A wanted density among crystals that contain oxygen

Target: a density of 4.5 g/cm³, tolerance 0.2 g/cm³, among 9 crystals that contain oxygen. The calculations use optB86b-vdW in VASP and treat one candidate at a time. The mean atomic mass of every candidate is already known:

```json
[
  {"candidate": "SnO2 (Fddd)", "mean atomic mass (u)": 50.24},
  {"candidate": "Mg3ZnO4 (P4/mmm)", "mean atomic mass (u)": 25.29},
  {"candidate": "SnPb3O (Pm-3m)", "mean atomic mass (u)": 151.26},
  {"candidate": "SiGeN2O (Cc)", "mean atomic mass (u)": 28.95},
  {"candidate": "Y3GaO (Pm-3m)", "mean atomic mass (u)": 70.49},
  {"candidate": "NaCNO (R3m)", "mean atomic mass (u)": 16.25},
  {"candidate": "Cd3HgO4 (Pm-3m)", "mean atomic mass (u)": 75.23},
  {"candidate": "WO3 (ReO3 type)", "mean atomic mass (u)": 57.96},
  {"candidate": "Hf2SiGeO8 (Cmm2)", "mean atomic mass (u)": 48.81}
]
```

Among crystals that contain oxygen, earlier results show that a higher mean atomic mass mostly goes with a higher density. This guides the choice.

We start with WO3. Its density comes out as 6.9 g/cm³.

That is too high, so the next candidate has a lower mean atomic mass: Mg3ZnO4, at 25.29 u. It gives 4.4 g/cm³.

The value falls within the tolerance, which makes this the crystal the search looks for.